**Adjusting biaxial strain in the (0001) plane to reach a target band gap in Si5Ge (P3m1)**

The aim is to find the biaxial strain in the (0001) plane that brings the band gap of Si5Ge (P3m1) to 1.003 eV, within a tolerance of 0.008 eV. The calculations are carried out with HSE06@PBE in GPAW. The crystal structures were relaxed beforehand with PBEsol. The accessible settings are limited to 0, +0.75, +1.5 and +2.25 %, and the answer is therefore confined to these values.

A first calculation was made at 0 %. It gave 1.114 eV. Because the first run was made at the extreme setting and its result was too high, the search can proceed in one direction only. The run at +0.75 % followed and gave 1.064 eV. A straight line through the last two runs reaches the target at about +1.67 %. The nearest available setting, +1.5 %, gave 1.008 eV. The result agrees with the target of 1.003 eV within the tolerance, so no further runs are needed. The search took three runs.

A complete record of the runs, arranged in the order in which they were performed, is given below.

| strain (%) | band gap (eV) |
|---|---|
| 0 | 1.114 |
| 0.75 | 1.064 |
| 1.5 | 1.008 |